The question addressed is which pressure brings the lattice parameter b of ZrTi4N5 (Immm) to 4.320 Å, within 0.002 Å. Answers are obtained from PET-MAD-S 1.6 calculations carried out in UPET. Within this study, a crystal can be evaluated at 0, 1.5, 3 and 6 GPa only.

Starting at 0 GPa, one obtains 4.336 Å. So far the value is too high. It is known that pressure usually shortens the lattice parameters. The search therefore moves to 3 GPa, and the result is 4.319 Å. With this result inside the tolerance, the search is complete after two runs.